The target for ZrTiO4 (I-4m2) is a minimum direct gap of 3.895 eV, within 0.010 eV. The setting to find is the biaxial strain in the (001) plane, and G0W0@PBE calculations in VASP are used for it. The geometries used here had been relaxed with PBE first. Keep in mind that runs are restricted to -1, 0, +1 and +2 %.

The first run, at 0 %, gives 4.059 eV. The value is above the target. To see which way the setting acts, we try −1 % and get 4.183 eV.

The linear estimate from the last two runs is about +1.3 %. The closest available setting is +1 %, and it gives 3.965 eV. Drawing a straight line through the last two results gives roughly +1.6 %. The nearest setting we can use is +2 %, and it gives 3.897 eV. Good enough. The search is finished.